Adjusting the share of O replaced by S to set the density of NbBO4 (I4_1/amd)

For NbBO4 (I4_1/amd), the aim was to find the share of O replaced by S at which the density came to 3.77 g/cm³, to within 0.02 g/cm³. This was done by calculations with PBEsol, using VASP 6.6.1. Calculations could be performed at 0, 12.5, 87.5 and 100 %, and at these settings alone.

Starting at 0 %, the calculation gave 5.26 g/cm³. The first run used the extreme setting at one end of the available range, and its value was already too high. Only settings on one side of it could therefore bring the value down, and the next run used 87.5 %, which gave 3.83 g/cm³. The change had been in the right direction but too small. A run further on, at 100 %, gave 3.77 g/cm³. This result met the target of 3.77 g/cm³ within the tolerance, which ended the search after three runs.